Search over the biaxial strain in the (11-20) plane for a specified electronic permittivity in La2O3 (P-3m1)

The aim here is to find the biaxial strain in the (11-20) plane at which La2O3 (P-3m1) has an electronic permittivity of 4.519, within 0.006, using r2SCAN calculations in the unnamed plane-wave code. The geometries used here were obtained from an earlier relaxation with PBEsol. Runs are possible at -4.5, -3, -1.5 and 0 % and at no other setting.

We start at 0 %, which gives 4.485. With the first run at the limit of the range giving too low a value, the remaining settings all lie on one side of it. Of these, -3 % is taken next. The result is 4.556. Drawing a straight line through the two most recent points suggests about -1.4 %. The closest setting that can be used is -1.5 %, yielding 4.518. With this value inside the tolerance, the workflow finishes.